Among 11 crystals of space group C2, which one reaches a band gap of 1.9 eV, to within 0.2 eV? Candidates are calculated one by one with mBJ in VASP. All structures had first been relaxed using r2SCAN.

Here is the mean atomic mass of each candidate, known beforehand.

| candidate | mean atomic mass (u) |
|---|---|
| LaTa2AlO8 | 54.65 |
| LaTa2AlSe8 | 96.63 |
| CdGe2SnO7 | 44.40 |
| LaYSi2O7 | 36.00 |
| Si2CO6 | 18.24 |
| TiWO5 | 44.53 |
| SiGeSn2O8 | 38.84 |
| Li4GeCO6 | 17.37 |
| LaTa2AlS8 | 65.36 |
| Lu2Y2S5O | 70.41 |
| Li4ZrTiO6 | 21.90 |

The choice is guided by earlier results for crystals of space group C2. In these, crystals with a higher mean atomic mass mostly have a smaller band gap.

Starting with Li4GeCO6, the band gap is 6.7 eV. Too high, so I pick Lu2Y2S5O, whose mean atomic mass is higher at 70.41 u. Its result is 3.3 eV. The last two results, on a straight line, call for a mean atomic mass near 92.25 u. LaTa2AlSe8 comes closest with 96.63 u and gives 0.7 eV. Summary after three runs: the search found no crystal. With 1.9 eV as the target, the search rule and the results in hand place the wanted mean atomic mass between 70.41 u and 96.63 u, and no remaining candidate has a value there. The closest result was 0.7 eV, for LaTa2AlSe8.